For WSeS (P3m1), the number of layers is changed until the band gap comes to 1.0 eV, within 0.1 eV. Method: PBE+D3(BJ). Program: VASP. Runs are available only at 1, 2, 3 and 4 layers.

The first run is at 3 layers. It gives 0.4 eV. That is too low. One run does not show which way to go. A second run is made at 1 layer. It gives 1.8 eV. The runs at 1 layer and 3 layers are on either side of the target. The next one is at 2 layers and gives 1.0 eV. This meets the target of 1.0 eV. No further runs.